Finding the pressure that gives HfNb3N4 (R-3m) a target change in volume per atom

For HfNb3N4 (R-3m), the change in volume per atom should come to -2.3 %, within 0.1 %. Calculations with PET-MAD-S 1.6 in UPET determine the pressure needed. Calculations are available only at the following settings: 2, 4, 6 and 8 GPa.

We start at 4 GPa and obtain -1.6 %.

This is too high, and one run does not show which way to go. A second run at 6 GPa gives -2.3 %. That falls within the tolerance, which ends the search. It took two runs in total.